The target is a density of 5.296 g/cm³ for ZnSe (zinc blende), within 0.010 g/cm³. We calculate with PBEsol in Quantum ESPRESSO to locate the biaxial strain in the (111) plane that gives it. Runs are available at -2, -1, 0, +1 and +2 % and at no other setting.

The first run, at 0 %, gives 5.373 g/cm³. The value so far is too high. Since stretching a crystal usually lowers its density, the search moves to +1 %, which gives 5.302 g/cm³. The value is close enough to the target, so the search concludes after two runs.